**Finding the biaxial strain in the (010) plane that gives Cs2Pb2I3Br3 (Cmmm) the wanted minimum direct gap**

We're searching for the biaxial strain in the (010) plane that gives Cs2Pb2I3Br3 (Cmmm) a minimum direct gap of 1.279 eV, plus or minus 0.020 eV, by running PBE in GPAW at several settings. Just so it's clear, the relaxation of the structures was done earlier, with PBEsol. We can only run the calculation at a fixed set of settings, namely -0.75, 0, +0.75 and +1.5 %.

At 0 %, the first calculation comes out at 1.324 eV. The result is too high. To find out which direction helps, we make a second run at +0.75 %, which comes out at 1.403 eV. Using a straight line through the two latest runs, we'd expect the target at about −0.43 %. We run the nearest setting, −0.75 %, and get 1.237 eV. Here we run out of settings. The target, 1.279 eV, falls between the results for −0.75 % and 0 %, which sit next to each other in the list, yet both miss the tolerance. The nearest is −0.75 % with 1.237 eV, and a linear estimate between them puts the target at roughly −0.39 %.